Sought: the biaxial strain in the (001) plane that gives Zr2HfTiN4 (Pmm2) a volume per atom of 11.00 Å³ ± 0.03 Å³. Method: r2SCAN. Program: VASP. Calculations are available only at -2, -1, 0, +1 and +2 %.

Run 1: 0 %, result 11.33 Å³. It is known that stretching a crystal usually gives it more volume. As the value so far is too high, the search continued with -2 %. The result was 11.00 Å³. The deviation from the target 11.00 Å³ is within the tolerance, so the search stops here.